Calculations with WC in FLEUR MaX-R8.1 were used to find, among 14 elemental crystals, one whose product of resistivity and mean free path is 9.020 ×10⁻¹⁶ Ω m², within 0.200 ×10⁻¹⁶ Ω m². One candidate was calculated at a time. The calculations were done on structures that had previously been relaxed with PBEsol.

Earlier calculations have already provided the Fermi velocity of every candidate. These values are listed here:

```
candidate    mean Fermi velocity (×10⁵ m/s)
Cr (bcc)                               5.45
Re (hcp)                               5.19
Tl (hcp)                              11.63
Tc (hcp)                               5.20
Tl (bcc)                              12.87
Au (I4/mmm)                           13.44
Li (fcc)                               7.99
Rh (fcc)                               6.25
Tl (fcc)                              11.03
Cu (fcc)                              10.86
In (I4/mmm)                           15.21
Zn (hcp)                              14.61
Li (hcp)                               7.70
Os (hcp)                               7.99
```

For elemental crystals, a higher Fermi velocity has been found in earlier results to go mostly with a larger product of resistivity and mean free path. The choice was guided by this.

The first calculation was done for Tl (fcc) and gave a product of resistivity and mean free path of 7.880 ×10⁻¹⁶ Ω m². To bring the result up, Tl (bcc) was taken next, as its Fermi velocity of 12.87 ×10⁵ m/s is higher. It gave 9.074 ×10⁻¹⁶ Ω m². The tolerance is met, so this is the crystal that was being looked for.